# Search over pressure for the density of Si5Sn2C (Cmm2)

Goal: find the pressure at which Si5Sn2C (Cmm2) has a density of 3.95 g/cm³, within 0.01 g/cm³. We use PBE+D3 calculations in CP2K 2026.2. The data set covers 0, 1, 2, 3 and 4 GPa and no other settings.

The search begins at 0 GPa, with a result of 3.91 g/cm³. Because pressure raises the density, a value that is too low calls for a move to 2 GPa. The run with 2 GPa gives 4.00 g/cm³. Drawing a straight line through the last two results puts the target near 0.9 GPa. The closest setting we can use is 1 GPa. The result is 3.95 g/cm³. That is within the tolerance. In total the search took three runs.

Below is the full list of runs, in the order they were made.

| pressure (GPa) | density (g/cm³) |
|---|---|
| 0 | 3.91 |
| 2 | 4.00 |
| 1 | 3.95 |